For NaLiTaNbO6 (C2), we search for the biaxial strain in the (100) plane that brings the band gap to 5.852 eV. A result within 0.004 eV counts as a match. The method is HSE06@PBE, and the program is GPAW. The relaxation of the structures was done beforehand, with PBE. Only the following settings are possible for the runs: -2, -1, 0, +1 and +2 %.

We start at 0 %. The result is 5.837 eV. This is below the target. We cannot yet tell which way to move. A second run at -2 % gives 5.864 eV. From the last two runs, a straight line puts the target near -1.1 %. We use -1 %, which is nearest. This gives 5.852 eV. The target of 5.852 eV is met at -1 %, with 5.852 eV. In total we made three runs.